## Tuning the density of WSe2 (P6_3/mmc) through the biaxial strain in the (0001) plane

To find the biaxial strain in the (0001) plane at which WSe2 (P6_3/mmc) attains a density of 10.243 g/cm³, within 0.030 g/cm³, we performed a series of GFN1-xTB calculations with tblite 0.8.0. Since runs are possible only at -1.2, 0, +1.2 and +2.4 %, the answer is restricted to these values.

We began at 0 %, where the calculation yields 10.035 g/cm³.

It is known that stretching a crystal usually lowers its density. As the current result was too low, this pointed to −1.2 % as the next setting, and the run there gave 10.246 g/cm³.

This is close enough to the target of 10.243 g/cm³ to fall within the tolerance, which ended the search.

An interpolation between the calculated points places the exact value of 10.243 g/cm³ at approximately −1.18 %.